## Selecting crystals that contain oxygen by their band gap

Calculations with HSE06@PBE in GPAW were used to find which of 11 crystals that contain oxygen has a band gap of 2.170 eV, within 0.200 eV. We calculated one candidate at a time. The calculations used structures that had previously been relaxed with PBE+D3(BJ). The following table lists the mean atomic mass, which is known for every candidate.

```
candidate  structure  mean atomic mass (u)
Sn3PbO4         Amm2                  78.4
MgSn5O6           Pm                  59.5
RbBH8O7          P-1                  12.7
LaBiS2O       P4/nmm                  85.6
SnO           Cmc2_1                  67.4
MgZnH4O4        P2/m                  15.8
SnTeSeO8        P3m1                  41.2
AlBiO3          P4mm                  56.8
ZnSnO2        P2_1/m                  54.0
H2O         I4_1/amd                   6.0
SO2           Pmc2_1                  21.4
```

In earlier results for crystals that contain oxygen, crystals whose mean atomic mass is higher mostly have a smaller band gap. We rely on this trend when selecting candidates.

The first candidate was Sn3PbO4, with a band gap of 0.690 eV. The value was too low. The next candidate, ZnSnO2, has a lower mean atomic mass of 54.0 u, and it gave 1.777 eV. The last two results define a straight line that reaches the target at a mean atomic mass of about 45.2 u. The nearest remaining candidate, SnTeSeO8 with 41.2 u, gave 2.688 eV. The search ended without a match. Given the results so far and the rule that guided the search, the wanted crystal should have a mean atomic mass between 41.2 u and 54.0 u. None of the untried candidates falls within this interval. The closest result was that of ZnSnO2, at 1.777 eV.